## Which of the crystals that contain selenium has the wanted maximum zone-centre phonon frequency without LO shift

The aim is to find, among 12 crystals that contain selenium, one whose maximum zone-centre phonon frequency without LO shift comes to 455.83 cm⁻¹, within 10.00 cm⁻¹. I ran PET-MAD-S 1.6 in UPET for one candidate at a time.

From earlier calculations I already have the volume per atom of every candidate. They are listed here:

```
candidate            volume per atom (Å³)
CdSnTeSe (P3m1)                    34.190
Sn3TeSe2 (C2/c)                    29.190
Pb7Se5S2 (C2/m)                    28.749
Cd2TeSe (R-3m)                     25.535
MgCu3SeS3 (Pm)                     19.257
Mg3Pb5SeS7 (R3m)                   23.533
CoPdSeO (R3m)                      13.809
Cd6TeSe2S3 (P4/mmm)                22.538
Mg2HgTe2Se (I-4m2)                 31.714
MgPbTeSe (Pmm2)                    31.011
MgPb3Se4 (R-3m)                    27.205
Na6SeC (P-6m2)                     22.267
```

Among crystals that contain selenium, the earlier calculations mostly pair a larger volume per atom with a lower maximum zone-centre phonon frequency without LO shift. I applied this rule only to crystals that contain selenium when choosing the next candidate. First I calculated Sn3TeSe2 and got 129.17 cm⁻¹. The result was below the target, so the next run was CoPdSeO, with its smaller volume per atom of 13.809 Å³. It gave 584.38 cm⁻¹. From a linear estimate through the last two results, the target lies near a volume per atom of 18.153 Å³. The closest remaining candidate is MgCu3SeS3, at 19.257 Å³. It gave 370.30 cm⁻¹. After three runs, I stopped the search without a match. Judging from the results so far and the rule that guided the search, the wanted crystal should have a volume per atom between 13.809 Å³ and 19.257 Å³, but none of the untried candidates lies in that range. The closest result was that of MgCu3SeS3, at 370.30 cm⁻¹.